It is to be determined at which biaxial strain in the (0001) plane the band gap of BaSrTi2O6 (R3m) reaches 2.18 eV, within 0.01 eV. This is answered by calculations with PBE in VASP 6.6.1. Runs are restricted to the settings -2.4, -1.6, -0.8 and 0 %.

A first calculation at 0 % yields 2.35 eV. Because the first run was placed at the end of the available range and its value was too high, the search is restricted to the settings on one side. The next run uses -0.8 %, and 2.31 eV is obtained. To continue the change that moved the value toward the target, the next run is placed at -1.6 %. The result is 2.25 eV. From a linear estimate based on the last two results, the target is expected near -2.53 %. The closest setting that can be used is -2.4 %, where 2.19 eV is obtained. The search therefore ends, the target of 2.18 eV having been reached within the tolerance after four runs.